At which share of Si replaced by Pb does the volume per atom of SiSn (Cm) reach 39.08 Å³, within 0.60 Å³? Calculations with vdW-DF-C09 in SIESTA 5.4.2 answer this. We can compute results at 0, 25, 50, 75 and 100 %, and at no other setting.

First, a run at 75 %. It gives 35.88 Å³. This lies below the target. To learn which way to go, a second run follows at 100 %. It yields 38.87 Å³. The result lies within the tolerance. No further runs are needed.